For HfSeS (P3m1), the question is which biaxial strain in the (0001) plane gives a volume per atom of 24.15 Å³ within 0.08 Å³. Each run is an r2SCAN+D3(BJ) calculation in VASP 6.6.1. Calculations are available only at -1.5, 0, +1.5 and +3 %.

The search begins at 0 % with a result of 23.62 Å³.

The current result is too low, and stretching a crystal usually gives it more volume. The search therefore moves to +1.5 %. This gives 24.17 Å³. This satisfies the tolerance. No more settings are tried.